Which of 9 crystals that contain gallium has an estimated Vickers hardness of 4.97 GPa, within 0.10 GPa? The estimated Vickers hardness is computed one candidate at a time with PBE in the unnamed plane-wave code.

Each candidate's formation energy, from earlier calculations:

| candidate | structure | formation energy (eV/atom) |
|---|---|---|
| AlGa3Sb4 | Cm | -0.162 |
| AlGa4As5 | I-4m2 | -0.377 |
| Ga2SbAs | R3m | -0.224 |
| Ga3As2P | I-4m2 | -0.369 |
| GaIn2SbAs2 | P3m1 | -0.193 |
| GaInSb2 | R3m | -0.122 |
| GaBP2 | P3m1 | -0.145 |
| AlGaIn2P4 | Cm | -0.374 |
| Ga3In2Sb5 | C2 | -0.142 |

The choice uses a trend from earlier results for crystals that contain gallium: where the formation energy is higher, the estimated Vickers hardness is mostly lower. First candidate AlGa4As5, result 6.13 GPa. Too high. A higher formation energy should help, so Ga3As2P (-0.369 eV/atom) comes next and yields 6.65 GPa. The result of Ga3As2P moved away from the target, so the formation energy is only part of the picture. Since the value is too high, the next candidate is Ga2SbAs, whose formation energy is higher (-0.224 eV/atom). Result: 4.92 GPa. That is the one, so no further candidates need to be checked.